We want to find, among 16 crystals that contain germanium, one with a Young's modulus of 114.9 GPa, give or take 10.0 GPa. I calculate the Young's modulus with SevenNet-0 in SevenNet for one candidate after the other.

From earlier calculations, the volume per atom of each candidate is already known. Here they are:

| candidate | volume per atom (Å³) |
|---|---|
| CdGeN2 (P2_1/c) | 14.46 |
| Si2GeSnO8 (Pm) | 9.53 |
| ZrHfGe2 (P4/mmm) | 20.45 |
| HfSiGeSnO8 (I-4m2) | 11.51 |
| Mg3Si2Ge2SnN8 (P1) | 12.23 |
| Si9Ge (R3m) | 20.68 |
| Co2NiGe6 (P-3m1) | 15.40 |
| Co3NiSiGe (P3m1) | 11.12 |
| Ni4Si3Ge (Pm) | 12.56 |
| TiGeN2O (P2_1) | 15.72 |
| Co3Pd3Si2Ge (P-6) | 12.96 |
| Si7GeC8 (P3m1) | 10.71 |
| ZrHfSiGeO8 (Imm2) | 10.88 |
| NiPdGe2 (P2_1/c) | 15.13 |
| Ni2SiGe (Pmc2_1) | 12.92 |
| SiGeN2O (P2_1) | 13.21 |

Earlier results for crystals that contain germanium show that those with a larger volume per atom mostly have a lower Young's modulus, so I used that to guide the choice.

1. The first calculation, for TiGeN2O, gave 93.0 GPa.
2. That is too low, so the next candidate has a smaller volume per atom: NiPdGe2, with 15.13 Å³. It gave 57.3 GPa.
3. With NiPdGe2, the result went the wrong way, which shows that the volume per atom doesn't decide everything. I continued the search. Since the result is below the target, I moved to a smaller volume per atom and took Co3Pd3Si2Ge (12.96 Å³), which gave 138.3 GPa.
4. A linear estimate from the last two results points to a volume per atom of about 13.59 Å³. I took SiGeN2O, the nearest of those left with 13.21 Å³, and got 165.3 GPa.
5. Against the rule of thumb, SiGeN2O took the result further from the target. So the volume per atom is only part of the picture, and the search continues. Since the result is above the target, I moved to a larger volume per atom and took CdGeN2 (14.46 Å³), which gave 110.8 GPa.

That matches the target of 114.9 GPa within the tolerance, so this is the crystal I was looking for. It took five runs to find it.